Which pressure gives SiGe (zinc blende) a band gap of 0.50 eV, allowing 0.01 eV? The answer comes from calculations with PBE, run in CP2K. Runs can only be done at 0, 2, 4 and 6 GPa. Nothing in between is available.

Starting at 4 GPa, the calculation returns 0.53 eV. The first value lies above the target. Which way to move is not yet known, so a second run follows at 6 GPa, with 0.50 eV. This meets the tolerance, which ends the search after two runs.